# Which of the crystals that contain bismuth reaches the wanted minimum direct gap

We searched 15 crystals that contain bismuth for one with a minimum direct gap of 2.88 eV, to within 0.10 eV. Candidates were calculated one after the other with r2SCAN+rVV10 in VASP. Before these calculations, the structures were relaxed with a different method, PBE.

The following table gives the known mean atomic mass of each candidate.

```
candidate           mean atomic mass (u)
ScBiO3 (R3m)                       60.39
Ba2TaBiO6 (C2/m)                   76.06
Zr2Rh2BiSb (R3m)                  119.83
Mn2BiCl (P-6m2)                    88.58
CsBiF6 (R-3)                       56.98
Rb2Mg2BiSb (P4mm)                  91.71
ScBiO3 (P6_3/mmc)                  60.39
Bi2SeO2 (I4/mmm)                  105.79
NaLuBiI (P4/mmm)                  133.46
KHf2BiO6 (Pmm2)                    70.11
RbBiF6 (R-3)                       51.05
TaPb2BiO6 (Amm2)                   90.03
TaPb2BiS6 (C2/m)                   99.67
NaLaBiI (P4/mmm)                  124.44
LuAl2BiO6 (P4/mmm)                 53.39
```

For crystals that contain bismuth, earlier results indicate that the minimum direct gap is mostly smaller where the mean atomic mass is higher. The choice of candidates follows this trend. Starting with KHf2BiO6, we obtain a minimum direct gap of 3.65 eV. This is too high, so the next candidate should have a higher mean atomic mass. We chose Mn2BiCl, with a mean atomic mass of 88.58 u, which gives 0.36 eV. A straight line through the last two results puts the target at a mean atomic mass of about 74.43 u. Of the candidates left, Ba2TaBiO6 comes nearest (76.06 u), and it gives 2.90 eV. The search is complete: this is the crystal being looked for.